## Which of the crystals of space group P2_1 has the target band gap?

We look for a crystal with a band gap of 2.447 eV, give or take 0.200 eV, among 12 crystals of space group P2_1. The band gap is computed for one candidate after another, with SCAN in VASP 6.6.1. The crystal structures used here had been relaxed beforehand with PBEsol. Below is the mean atomic mass for all candidates, known before the search starts.

```
candidate,mean atomic mass (u)
WMoO6,47
ZrNbNO3,41
SnSiO4,35
Li2H2SeO5,17
CoIrGe2,99
Pd2SiGe,78
SiCO4,17
Ni4Si3Ge,49
HfNbNO3,56
ZrHfO4,56
TiNbNO3,34
CoIrSi2,77
```

Among crystals of space group P2_1, a higher mean atomic mass has mostly gone with a smaller band gap in earlier results. We use that to guide the choice. The first candidate is SiCO4, and its band gap comes out as 7.031 eV. The result is too high, so the next mean atomic mass should be higher. CoIrSi2 has 77 u. It gives 0.000 eV. Below the target. Ni4Si3Ge has a lower mean atomic mass, 49 u, and gives 0.000 eV. Too low a value calls for a lower mean atomic mass. The candidate TiNbNO3, with 34 u, is calculated next and gives 2.394 eV. With that, the crystal we were after is found, after four runs.